Which of 9 sheets that contain selenium has an electron affinity of 3.482 eV, within 0.070 eV? I calculate the electron affinity with PBE in GPAW, one candidate at a time. The calculations start from structures previously relaxed with rev-vdW-DF2. Earlier calculations provide the band gap for each candidate, as follows.

| candidate | form | band gap (eV) |
|---|---|---|
| Ge2SeS | single layer | 1.287 |
| Sb4Te3Se3 | 2 layers | 0.369 |
| ZrSn2Se6 | single layer | 0.204 |
| MoSe2 | 3 layers | 1.021 |
| PtSnP2Se6 | 2 layers | 0.815 |
| B2SeC | 3 layers | 0.225 |
| MnGeP2Se6 | single layer | 0.680 |
| ZrSe2 | 4 layers | 0.183 |
| GaSe | 3 layers | 1.254 |

My choice was guided by earlier results for sheets that contain selenium. In these, a larger band gap mostly comes with a smaller electron affinity.

For PtSnP2Se6, the first candidate, I get 4.333 eV.

That is too high, so I take a crystal with a larger band gap next: Ge2SeS, with 1.287 eV. It gives 3.316 eV.

A straight line through the last two results puts the target at a band gap of about 1.210 eV. Of the remaining candidates, GaSe comes nearest (1.254 eV), and it gives 4.096 eV.

I am ending the search without a match. From the results so far and the rule that guided the search, the crystal I want should have a band gap between 1.254 eV and 1.287 eV, but none of the untried candidates falls in that range. The closest result was that of Ge2SeS, at 3.316 eV.